## Tuning the density of Si2Ge3Sn (P3m1) by pressure

The target is a density of 4.44 g/cm³ for Si2Ge3Sn (P3m1), with a tolerance of 0.01 g/cm³. The setting varied is pressure, and each point is calculated with GFN1-xTB in tblite. No settings other than 0, 1, 2 and 3 GPa can be run.

At 3 GPa, the first calculation yields 4.60 g/cm³. The current value is too high. It is known that pressure raises the density. Accordingly, 2 GPa comes next and yields 4.54 g/cm³. By a linear estimate, the target lies at about 0.3 GPa. The next run uses 0 GPa, the nearest available, and gives 4.42 g/cm³. The target sits between the results for 0 GPa and 2 GPa. The intermediate setting 1 GPa gives 4.48 g/cm³. No available setting reaches the target of 4.44 g/cm³ within the tolerance. The target lies between the results at the neighbouring settings 0 GPa and 1 GPa, but neither is close enough. The closest is 0 GPa, with 4.42 g/cm³. A straight line between the two results reaches 4.44 g/cm³ at about 0.3 GPa.